## Finding the volume per atom at which Sn (bcc) reaches a set pressure

This search looks for the volume per atom at which the pressure of Sn (bcc) equals 5.0 GPa within 0.6 GPa. Each run is an RPBE calculation in the unnamed code. Calculations can be run at 25.002, 25.219, 26.139, 27.275, 28.412, 29.548, 30.685 and 31.821 Å³, but not at values in between or beyond these.

The first run, at 31.821 Å³, gives -3.6 GPa. At this point the result was too low. It is known that a smaller volume means a higher pressure, so the next run used 28.412 Å³ and gave 0.0 GPa. The straight line through the last two results crosses the target at about 23.68 Å³. At the nearest setting, 25.002 Å³, I get 7.8 GPa. A straight line through the last two runs reaches the target at about 26.23 Å³. The nearest available setting is 26.139 Å³, which gives 4.7 GPa. The value is within the tolerance, which completes the search in four runs.

Below is the full list of runs described above, from first to last.

```
volume per atom (Å³)  pressure (GPa)
31.821                          -3.6
28.412                           0.0
25.002                           7.8
26.139                           4.7
```